Using BLYP in VASP, we went through 12 crystals that contain boron one candidate at a time, looking for one with a volume per atom of 6.13 Å³, within 0.40 Å³. The mean atomic mass of each candidate is already available, as the following table shows.

| candidate | structure | mean atomic mass (u) |
|---|---|---|
| BPO4 | I-4 | 17.6 |
| ZrB | P4/mmm | 51.0 |
| TiB2 | P6/mmm | 23.2 |
| BN | wurtzite | 12.4 |
| ZrB2 | P6/mmm | 37.6 |
| CaBeBC | P3m1 | 18.0 |
| BAs | zinc blende | 42.9 |
| BN | zinc blende | 12.4 |
| BP | zinc blende | 20.9 |
| HfB2 | P6/mmm | 66.7 |
| ZrB | rock salt | 51.0 |
| CeRh3B2 | P6/mmm | 78.4 |

In earlier results for crystals that contain boron, candidates with a higher mean atomic mass mostly also had a larger volume per atom, so we let the mean atomic mass steer the search.

For CeRh3B2, the first candidate, we obtain 14.16 Å³.

This is too high, so we turn to a crystal with a lower mean atomic mass: TiB2, whose mean atomic mass is 23.2 u. It gives 8.81 Å³.

To bring the result down, we pick a crystal with a lower mean atomic mass, namely BN (wurtzite) (12.4 u), and obtain 6.07 Å³.

That result lies within the tolerance, which makes this crystal the one sought. The search took three runs in total.